At what biaxial strain in the (001) plane does the band gap of Zn2Cd2Te2SeS (Amm2) come to 0.401 eV, within 0.004 eV? Calculations with PBEsol in VASP 6.6.1 will settle this. The calculations are limited to a fixed set of settings, namely -2.4, -1.6, -0.8 and 0 %, and no values in between are available.

At -2.4 %, the starting point, the result is 0.371 eV.

The first run used a setting at one end of the available range, and its value came out too low. Only settings on one side remain, so the next run uses -1.6 %. It gives 0.401 eV.

That meets the tolerance, and we can stop after two runs.